At which pressure does the minimum direct gap of MgCdSn2O6 (R3) reach 2.03 eV, within 0.02 eV? Calculations with PBE in GPAW 26.7.0 answer this. Only the values 0, 4, 8 and 16 GPa can be sampled in the calculations.

We start at 0 GPa. The result is 1.79 eV.

Run one used the outermost setting, and the value came out too low. The remaining settings are all on one side. The search moved to 8 GPa. This run gave 2.04 eV.

This meets the target of 2.03 eV within the tolerance. The search ends.